## Tuning the minimum optical phonon frequency of BaO2 (I4/mmm) by strain along [100] under uniaxial stress

The minimum optical phonon frequency of BaO2 (I4/mmm) should come to 166.8 cm⁻¹, within 1.0 cm⁻¹. The strain along [100] under uniaxial stress that achieves this is sought with PBEsol in VASP. At -1, 0, +1 and +2 % a run is possible, and at no other setting.

A first calculation at +1 % returns 153.0 cm⁻¹.

That is too low. One run cannot show which way to go, so a second one follows at 0 %. It gives 162.8 cm⁻¹.

Right direction, too short a step. Moving on to -1 % gives 166.1 cm⁻¹.

This lies within the tolerance. Done in three runs.